The target is a volume per atom of 10.58 Å³ for ScGaN2 (R-3m), with a tolerance of 0.02 Å³. We vary the biaxial strain in the (0001) plane and compute each setting with PBE in VASP. The setup permits runs at -1, -0.5, 0, +0.5 and +1 %. No intermediate or further settings enter the calculation.

Starting at 0 %, we find 10.65 Å³.

The current value is too high. Since stretching a crystal usually gives it more volume, the search moves to −1 %, which gives 10.48 Å³.

A linear estimate from the last two runs places the target near −0.41 %. We run at −0.5 %, the closest setting available, and obtain 10.57 Å³.

This is close enough to the target of 10.58 Å³, and the protocol ends after three runs.